The question was at which share of Hf replaced by Ti the density of ZrHf3O8 (I-42m) comes to 6.17 g/cm³, within 0.20 g/cm³. We answered it with PBE calculations in VASP. Only the settings 0, 33.3, 66.7 and 100 % can be computed.

We started at 33.3 % and obtained 7.74 g/cm³. The value was too high, but one run cannot show the direction. We therefore ran a second calculation at 100 % and obtained 4.75 g/cm³. The last two runs define a straight line that meets the target at roughly 68 %. The nearest setting we could use was 66.7 %, and it gave 6.26 g/cm³. This meets the tolerance. In total, the search required three runs.